Finding the pressure that gives FeS2 (Pnnm) a chosen volume per atom

The aim is to find the pressure for which FeS2 (Pnnm) has a volume per atom of 10.70 Å³, with a tolerance of 0.20 Å³. Each run is a calculation with PBEsol in the unnamed plane-wave code. Calculations are available only at the following settings: -2, -1, 0, 3, 7, 15, 30, 50, 75 and 100 GPa.

A first calculation at 0 GPa yields 12.98 Å³. We know that pressure lowers the volume per atom. With the value too high, the next run uses 7 GPa and gives 12.51 Å³. From a linear estimate based on the last two runs, the target should lie at about 34.0 GPa. Running at 30 GPa, the closest available setting, gives 11.42 Å³. Drawing a straight line through the last two results, we expect the target at about 45.2 GPa. The run at 50 GPa, the nearest setting we can use, gives 10.77 Å³. That is close enough to the target of 10.70 Å³, and the search ends after four runs.